At which biaxial strain in its plane does the minimum direct gap of Bi5SbS9 (single layer) come to 0.932 eV, within 0.010 eV? This is determined by calculations with PBE in GPAW 26.7.0. Runs can only be made at the following settings: 0, +1, +2 and +3 %.

At 0 %, the first calculation yields 1.107 eV.

Setting +1 % was chosen next. The first run, at the end of the available range, had given a value above the target, which leaves only settings on one side. The run with +1 % gives 1.017 eV.

By a linear estimate the target lies at about +1.9 %. The nearest setting, +2 %, is run next and gives 0.936 eV.

That meets the target of 0.932 eV within the set tolerance, so no further runs are needed.

The following table records each of the runs above in the sequence in which they were made.

| strain (%) | minimum direct gap (eV) |
|---|---|
| 0 | 1.107 |
| 1 | 1.017 |
| 2 | 0.936 |